I looked for a minimum direct gap of 3.220 eV, within 0.200 eV, among 14 crystals that contain silicon. Each candidate was calculated in turn, using PBE+D3(BJ) in CP2K. Before these runs, the structures were relaxed with a different method, PBE.

For guidance I used the mean atomic mass, which is known for all of them:

| candidate | mean atomic mass (u) |
|---|---|
| MgSiO3 (R-3) | 20.1 |
| SiGe2SnO8 (Pmmm) | 35.0 |
| Si5GeN8 (I-4) | 23.2 |
| SiC (P3m1) | 20.0 |
| MgSiN2 (Pna2_1) | 20.1 |
| SnSiO4 (P2_1) | 35.1 |
| SiO2 (P6_222) | 20.0 |
| SiGe3O8 (P2/m) | 31.2 |
| Si5PbN8 (I-4) | 32.8 |
| MgSiO3 (C2/m) | 20.1 |
| Cs3La3Si2I4 (Cc) | 114.9 |
| SiGe2Pb3C6 (P31m) | 72.3 |
| SiO2 (Cc) | 20.0 |
| Si4GeC5 (I-4m2) | 24.5 |

I chose by mean atomic mass. In earlier results for crystals that contain silicon, crystals with a higher mean atomic mass mostly have a smaller minimum direct gap.

I started with SiGe2Pb3C6, which gave 0.921 eV. Too low. Next was SnSiO4, with a lower mean atomic mass of 35.1 u. The result was 3.121 eV. That matches 3.220 eV within the tolerance. This is the one. It took two runs.